For 12 aluminium-doped crystals that contain tin, the question is which one reaches a substitution energy of 0.46 eV within 0.07 eV. One candidate after another is calculated with PBEsol, using GPAW. Known from earlier calculations, the change in volume per atom of the candidates is as follows.

```
candidate  crystal structure                      defect  change in volume (%)
SiGeSn2                 P3m1  Al-doped, cell of 32 atoms                 -0.02
SiGe2Sn                  R3m  Al-doped, cell of 28 atoms                 -1.61
Si5Sn                   P3m1  Al-doped, cell of 36 atoms                  0.27
Si5SnC6                   Cm  Al-doped, cell of 24 atoms                  1.16
SiSnC                   P3m1  Al-doped, cell of 24 atoms                 -2.54
Si2Ge3Sn                  Cm  Al-doped, cell of 24 atoms                 -1.85
Ge3Sn3N8                R-3m  Al-doped, cell of 28 atoms                 -2.55
CdSnSe2               P4/mmm  Al-doped, cell of 32 atoms                 -0.30
Si2GeSn                 Pmm2  Al-doped, cell of 24 atoms                  0.68
Si3Sn                  P-4m2  Al-doped, cell of 32 atoms                 -1.06
Si5Ge2Sn                P3m1  Al-doped, cell of 32 atoms                  0.43
Si3Ge4Sn                P3m1  Al-doped, cell of 32 atoms                 -1.32
```

Previous results show a trend within aluminium-doped crystals that contain tin: a larger change in volume per atom mostly goes with a higher substitution energy. The search uses this to choose. The search starts with Al-doped Si3Sn, whose substitution energy is found to be 0.20 eV. Because the last result is too low, Al-doped CdSnSe2 is chosen next for its larger change in volume per atom, -0.30 %. It yields -0.04 eV. The rule of thumb fails for Al-doped CdSnSe2, whose result moved away from the target, indicating that the change in volume per atom does not account for everything. More candidates follow. A larger change in volume per atom is needed after this low result, and Al-doped Si5Ge2Sn, at 0.43 %, is calculated next, giving 0.25 eV. Joining the last two results by a straight line gives a change in volume per atom of roughly 0.96 % for the target. With a change in volume per atom of 1.16 %, Al-doped Si5SnC6 is the closest of those left, and its result is 1.39 eV. A straight line through the last two results places the target at a change in volume per atom of about 0.56 %. Of the remaining candidates, Al-doped Si2GeSn comes closest (0.68 %), and it gives 0.45 eV. This crystal is therefore the one sought, and the search ends.